Screening crystals of space group C2/m that contain oxygen for a given density of states near the Fermi level

Using PBE in Quantum ESPRESSO 7.5, I calculate the density of states near the Fermi level of one candidate at a time, looking among 15 crystals of space group C2/m that contain oxygen for a value of 0.19 states/eV per atom within 0.02 states/eV per atom.

Known values of the mean atomic mass for the candidates:

```
candidate   mean atomic mass (u)
HfRuPb2O6                     79
CuSnO3                        46
In4PClO4                      59
TiO                           32
Ca2ZrRuO6                     37
MgZn2Hg2O5                    64
ZrRuPb2O6                     70
SnO                           67
LuAg2RuO4                     69
FeRuSb2O6                     50
Co2PdPtO4                     60
Ca2HfRuO6                     46
Bi4SbBrO4                    110
BaBiO3                        79
La2AlRuO6                     50
```

For crystals of space group C2/m that contain oxygen, earlier results show mean atomic mass and density of states near the Fermi level mostly moving in opposite directions: a higher mean atomic mass usually means a lower density of states near the Fermi level. I pick candidates accordingly. The first candidate is MgZn2Hg2O5, and its density of states near the Fermi level comes out as 0.11 states/eV per atom. Below the target, so the next candidate should have a lower mean atomic mass. FeRuSb2O6, at 50 u, gives 0.58 states/eV per atom. From a straight line through the two latest results, the target lies near a mean atomic mass of 62 u. Co2PdPtO4, with 60 u, is closest and gives 0.19 states/eV per atom. This crystal meets the target, which ends the search after three runs.